## Exercise: setting the in-plane stress of Cu2H2SO (Pm) by changing the biaxial strain in the (001) plane

In this exercise, we look for the biaxial strain in the (001) plane at which Cu2H2SO (Pm) has an in-plane stress of 0.46 GPa, to within 0.08 GPa. The calculations use PBE in VASP 6.6.1. In this exercise, calculations are limited to -1.6, -0.8, +0.8 and +1.6 %.

Starting at −0.8 %, we obtain −0.42 GPa.

So far the value is too low. Since more stretching needs more tensile stress, the next run uses +1.6 %, which gives 0.77 GPa.

Drawing a straight line through the last two results, we expect the target at about +0.97 %. We run at the closest available setting, +0.8 %, and get 0.42 GPa.

The result is within the tolerance, and the search is finished after three runs.